### Finding the biaxial strain in the (10-10) plane that gives AlInO3 (P6_3/mmc) a chosen band gap

We want the biaxial strain in the (10-10) plane that brings the band gap of AlInO3 (P6_3/mmc) to 2.963 eV, to within 0.010 eV. Calculations with r2SCAN in the unnamed plane-wave code are used to find it. Only the settings -1, 0, +1 and +2 % can be used for runs.

The first run, at 0 %, gives 3.036 eV. The value is too high. With only one run we cannot tell the direction, so we try +2 % next and get 2.878 eV. The linear estimate from the last two runs is about +0.9 %, so the next run is at +1 %, the nearest available setting. It gives 2.959 eV. The result is within the tolerance, which ends the search.